We want to find the share of As replaced by P at which Al5GaAs6 (Pmm2) has a lattice parameter b of 11.59 Å, to within 0.02 Å, using LDA calculations in CP2K 2026.2. Calculations are available only at the following settings: 0, 16.7, 50, 83.3 and 100 %.

A first calculation at 0 % yields 11.95 Å. Starting at the limit of the range, the first run gave too high a value. The remaining settings all lie on one side of it. Of these, 16.7 % comes next. Its run gives 11.88 Å.

A linear estimate from the last two points puts the target near 86 %, so we run at 83.3 %, the closest setting, and obtain 11.59 Å. The result lies within the tolerance of the target value, so no further runs are needed.

The following table gathers the runs described in this section, arranged in the order in which they were performed.

| share replaced (%) | b (Å) |
|---|---|
| 0 | 11.95 |
| 16.7 | 11.88 |
| 83.3 | 11.59 |